# Search over biaxial strain in the (11-20) plane for a target volume per atom in Si2C3 (R3m)

The question was at which biaxial strain in the (11-20) plane the volume per atom of Si2C3 (R3m) reaches 9.45 Å³, within 0.03 Å³. We answered it with PBEsol calculations in the unnamed plane-wave code. Only the settings -3, -2, -1 and 0 % were available for the runs.

The first run, at 0 %, gave 9.69 Å³. Because stretching a crystal usually gives it more volume and the last result was too high, the next setting followed directly: -1 %. Its run gave 9.53 Å³. Still short of the target, though moving the right way. We went on to -3 %, which gave 9.24 Å³. From a linear estimate through the last two runs, the target lay at about -1.6 %. We ran the nearest available setting, -2 %, and got 9.38 Å³. No setting met the target. -2 % and -1 % are neighbours among the available settings and their results bracket 9.45 Å³, but neither was within the tolerance. The closest was -2 %, with 9.38 Å³. A straight line between the two results reaches the target at about -1.5 %.

All runs described above are listed below in the order in which they were made.

```
strain (%)  volume per atom (Å³)
0                           9.69
-1                          9.53
-3                          9.24
-2                          9.38
```